Search over biaxial strain in the (001) plane for a target maximum zone-centre phonon frequency without LO shift of Ba2SeS (P4/mmm)

The question here is at which biaxial strain in the (001) plane the maximum zone-centre phonon frequency without LO shift of Ba2SeS (P4/mmm) comes within 0.70 cm⁻¹ of 161.78 cm⁻¹. I answered it with MACE-MPA-0+D3(BJ) calculations in MACE 0.3.16. My runs can be set up at 0, +1.2, +2.4 and +3.6 % and nowhere else.

A first calculation at 0 % gives 148.58 cm⁻¹. The first run was at an extreme setting and gave a value that was too low. Only settings on one side of it remain, so I continued with +2.4 %, which gives 158.73 cm⁻¹.

A straight line through the two latest runs points to about +3.1 %. The nearest available setting is +3.6 %, where I obtained 161.85 cm⁻¹. That result lies close enough to the target of 161.78 cm⁻¹, and the search stops after three runs.